# Searching crystals with the rock-salt structure for a target minimum direct gap

We calculate the minimum direct gap of 9 crystals with the rock-salt structure one by one with PBEsol in Elk 10.4.9 until one reaches 2.19 eV within 0.08 eV. We use crystal structures that were relaxed beforehand with r2SCAN. Each candidate comes with a known mean atomic mass, collected in the table below.

| candidate | mean atomic mass (u) |
|---|---|
| SrS | 59.84 |
| NaF | 20.99 |
| CaTe | 83.84 |
| BaS | 84.70 |
| RbBr | 82.69 |
| PbS | 119.63 |
| CaS | 36.07 |
| SrO | 51.81 |
| AgI | 117.39 |

Among crystals with the rock-salt structure, a higher mean atomic mass mostly goes with a smaller minimum direct gap, according to earlier results. The search uses this to pick the next candidate. For the first candidate, NaF, the calculation yields 6.39 eV. We continue with AgI, whose mean atomic mass is higher at 117.39 u, because the last result is too high. This yields 2.20 eV. The value lies within the tolerance, so this is the crystal in question and no further candidates need checking.